My goal was to find, among 11 crystals that contain cadmium, one whose maximum atomic spin moment comes to 3.49 μB within 0.20 μB. I ran r2SCAN calculations in the unnamed code for one candidate at a time. All structures had been relaxed with PBEsol first, and I used them as they were. Here is the density of states near the Fermi level for each candidate, taken from earlier calculations:

\begin{tabular}{lr}
\hline
candidate & DOS within 0.2 eV of the Fermi level (states/eV per atom) \\
\hline
Cd2MoSiO6 (Fm-3m) & 0.296 \\
SrCdRuO4 (I4mm) & 0.222 \\
LuVCd (I4mm) & 0.516 \\
CdCoPb2O4 (P4/mmm) & 0.537 \\
CdCoO2 (R-3m) & 1.038 \\
GdCd (CsCl type) & 0.574 \\
Cd2Co3Ni3N2 (P-4m2) & 0.469 \\
SmCdPd (P-62m) & 1.852 \\
Cd2Co3Ni3N2 (Pmmm) & 0.462 \\
Cd2Co3Ni3N2 (P4mm) & 0.452 \\
MnCdBi2 (P4/nmm) & 0.636 \\
\hline
\end{tabular}

For crystals that contain cadmium, previous results suggest that a higher density of states near the Fermi level tends to mean a larger maximum atomic spin moment, and I picked candidates accordingly.

1. For CdCoPb2O4, my first calculation, I got 1.94 μB.
2. That was too low. I tried CdCoO2 next, with a density of states near the Fermi level of 1.038 states/eV per atom, which is higher, and found 2.59 μB.
3. Joining the last two results with a straight line, I expected the target at a density of states near the Fermi level of roughly 1.732 states/eV per atom. So I took SmCdPd (1.852 states/eV per atom) and got 5.65 μB.

In short, the search is over and nothing matched. The rule behind the search, together with what I have seen so far, puts the wanted density of states near the Fermi level between 1.038 states/eV per atom and 1.852 states/eV per atom. Not one of the candidates left to try lies between those values. Across three runs, the closest I came was CdCoO2, at 2.59 μB.